In this example, the share of Ba replaced by Sr is sought at which the mean nearest-neighbour distance of BaTe (rock salt) reaches 3.47 Å, within 0.01 Å. The question is answered by calculations with PBEsol in Quantum ESPRESSO. Runs are restricted to a fixed set of settings, namely 0, 25, 50, 75 and 100 %.

At 25 %, the first run gives 3.44 Å.
The result is too low, but with only one run it is not known which way the setting should be changed. A second run is therefore made at 0 %, and 3.47 Å is obtained.
The difference from the target, 3.47 Å, is now within the tolerance, so the search can be ended.